Finding the biaxial strain in the (111) plane that gives ZnSe (zinc blende) a chosen volume per atom

The aim is a volume per atom of 23.34 Å³ for ZnSe (zinc blende), within 0.05 Å³, and the setting to vary is the biaxial strain in the (111) plane. Each run is a SevenNet-0 calculation in SevenNet. Keep in mind that the only settings I am able to compute are -1, 0, +1 and +2 %.

To start, I take 0 % and get 23.65 Å³. I have a value that is too high. Because stretching a crystal usually gives it more volume, the next setting to try is -1 %, and it yields 23.35 Å³. That meets the target 23.34 Å³ within the tolerance, and I stop.